Selection by mean nearest-neighbour distance within crystals of space group P4/mmm that contain tellurium

The task is to identify, among 12 crystals of space group P4/mmm that contain tellurium, one with a mean nearest-neighbour distance of 2.73 Å within 0.05 Å. Calculations with PBEsol in VASP 6.6.1 are carried out for one candidate at a time. The known values of mean atomic mass for the candidates are collected in the table below.

```
candidate  mean atomic mass (u)
Ca6TeCN2                     41
Al2Pt8Te                    158
MoTeO6                       40
Eu2TeSe                     128
AlSnTe2                     100
WMoTe2O12                    45
BaPbTe2                     150
Ca6As2TeC                    53
In2TeSe                     109
GaTlTe2                     132
RbCu4Te3                     90
Te                          128
```

The choice among the candidates draws on earlier results for crystals of space group P4/mmm that contain tellurium, in which those with a higher mean atomic mass mostly also have a larger mean nearest-neighbour distance.

The first candidate is Te, whose mean nearest-neighbour distance comes out as 3.14 Å. Since the value exceeds the target, the next candidate was chosen with a lower mean atomic mass. This is RbCu4Te3, at 90 u, and the result was 2.71 Å. As this agrees with the target of 2.73 Å, the crystal in question is the one sought, found after two runs.